Calculations with PBEsol in GPAW 26.7.0 are run on one candidate at a time to find which of 10 crystals with the antifluorite structure has a minimum optical phonon frequency of 79.7 cm⁻¹, within 6.0 cm⁻¹. The mean atomic mass of each candidate is already known and is listed below.

| candidate | mean atomic mass (u) |
|---|---|
| Al2Mo | 49.97 |
| Hf2Co | 138.64 |
| In2Cu | 97.73 |
| Ta2Co | 140.28 |
| Ga2Pt | 111.51 |
| Al2Pt | 83.01 |
| Cd2C | 78.94 |
| In2Pt | 141.57 |
| Cd2Pb | 144.01 |
| Co2P | 49.61 |

For crystals with the antifluorite structure, earlier data link a higher mean atomic mass to a lower minimum optical phonon frequency in most cases, and this steers the selection.

The first candidate is Al2Mo, with a minimum optical phonon frequency of 266.6 cm⁻¹.

Above target. Next is Cd2Pb, whose mean atomic mass is higher, at 144.01 u. It returns 77.5 cm⁻¹.

This crystal is the one sought, and the search ends.